The target is a density of 4.305 g/cm³, within 0.200 g/cm³. There are 12 crystals of space group P-3m1 to choose from. Candidates are calculated one by one, using MACE-MPA-0 in MACE. The mean atomic mass is already available for all candidates. The table gives it.

| candidate | mean atomic mass (u) |
|---|---|
| Ba3ZrTi2O9 | 49.53 |
| SrCaO2 | 39.92 |
| TiSiO4 | 23.32 |
| CoCu2Pd3Sn6 | 101.46 |
| Ti4GaSn | 63.32 |
| Zr3HfN4 | 63.52 |
| ScInN2 | 46.95 |
| HfNbAlC | 77.60 |
| RbAu3O2 | 118.06 |
| CdPb2S3 | 103.83 |
| LiInTl2Cl6 | 74.32 |
| Al3Ga4InO12 | 33.33 |

Among crystals of space group P-3m1, a higher mean atomic mass mostly goes with a higher density. Earlier results show this. We use it to pick the next candidate. The search begins with Ti4GaSn. The density is 6.088 g/cm³. The value is too high. The next crystal, SrCaO2, has a lower mean atomic mass: 39.92 u. It gives 4.165 g/cm³. This is the crystal we were looking for.